From 12 crystals that contain cadmium, a crystal with an effective electron mass of 0.410 mₑ, within 0.010 mₑ, was sought. Each candidate was calculated individually with PBE in Quantum ESPRESSO.

Values of the band gap from earlier calculations are given for all candidates in the table that follows.

| candidate | band gap (eV) |
|---|---|
| Cd2B2O5 (P-1) | 2.45 |
| ZnCd3Te2Se2 (Cm) | 0.40 |
| Mn2ZnCdS4 (Pm) | 0.52 |
| MgCdS2 (R-3m) | 1.37 |
| ZnAl4CdO8 (F-43m) | 3.11 |
| Cd6TeSe2S3 (P31m) | 0.48 |
| Zn2CdSe2S (Cm) | 0.94 |
| Zn3CdSe2S2 (P3m1) | 0.69 |
| Cd3PbF8 (Pm-3m) | 2.73 |
| Cd2SeSO8 (Amm2) | 2.09 |
| MgZn3Cd2O6 (P31m) | 0.69 |
| Na2CdAu4S4 (Ibam) | 1.50 |

The choice was guided by earlier results for crystals that contain cadmium, in which a larger band gap mostly went with a larger effective electron mass.

Starting with MgCdS2, we obtained 0.287 mₑ. The result was too low, so a crystal with a larger band gap was chosen next: Cd2SeSO8, with a band gap of 2.09 eV. It gave 0.409 mₑ. This matched the target of 0.410 mₑ within the tolerance, so this crystal was the one being looked for.